**The Debye temperature of crystals of space group Pmmm and the search for a target value**

For 11 crystals of space group Pmmm, a Debye temperature of 465.42 K is sought, within 8.00 K. One candidate at a time is calculated, using MACE-MPA-0 in MACE 0.3.16.

For each candidate, volume per atom has already been calculated. The results are given in the table.

| candidate | volume per atom (Å³) |
|---|---|
| SiGe2SnO8 | 10.0 |
| Sc2ZrAs2Se2 | 22.6 |
| Fe2CoNi3Pt2 | 12.6 |
| TaNbO4 | 12.1 |
| CoNiSiGe | 11.7 |
| Hf3Al5 | 17.9 |
| Fe2CoPt | 12.9 |
| Mg2Zn3CdO6 | 10.7 |
| FeCu2Mo | 12.9 |
| TiAlCoIr | 13.5 |
| FeCoPt2 | 13.8 |

The choice is guided by earlier results for crystals of space group Pmmm. In these, a larger volume per atom mostly went with a lower Debye temperature.

The first candidate is CoNiSiGe. Its Debye temperature comes out as 265.14 K. The result is too low. A smaller volume per atom is therefore sought. SiGe2SnO8 is chosen (10.0 Å³), and it gives 705.96 K. The target is placed at a volume per atom of about 10.9 Å³ by a straight line. The nearest candidate left is Mg2Zn3CdO6, with 10.7 Å³. It gives 496.08 K. The search ends without a match. From the results so far and the search rule, the wanted crystal should have a volume per atom between 10.7 Å³ and 11.7 Å³. No untried candidate falls in this range. The closest result was obtained for Mg2Zn3CdO6, at 496.08 K.